Calculations with PBEsol in Quantum ESPRESSO 7.5 search 10 crystals that contain sodium for a formation energy of −2.25 eV/atom, within 0.07 eV/atom. One candidate is calculated at a time.

The table lists the candidates with their volume per atom. The values come from earlier calculations.

| candidate | volume per atom (Å³) |
|---|---|
| Na3LiTe2 (Pn-3m) | 29.783 |
| Na3VO4 (I-42m) | 14.920 |
| NaAgO (P4/mmm) | 14.478 |
| NaInSi (P4/nmm) | 24.198 |
| NaTiNCl (R3m) | 14.574 |
| NaCu7O4 (C2/m) | 13.308 |
| NaCu3Ag2Cl6 (P31m) | 21.720 |
| Na2TaO3 (C2/m) | 11.668 |
| NaCaNbBiO6 (F-43m) | 14.082 |
| NaNbO3 (P4mm) | 12.377 |

In crystals that contain sodium, the volume per atom and the formation energy mostly rise together, as earlier results show. Those with a larger volume per atom thus tend to have a higher formation energy. This guided the search. The first candidate is NaCu3Ag2Cl6. Its formation energy is −0.62 eV/atom. This exceeds the target. Na2TaO3 is chosen next, since its volume per atom of 11.668 Å³ is smaller. The result is −2.21 eV/atom. Na2TaO3 meets the target with −2.21 eV/atom. The search took two runs.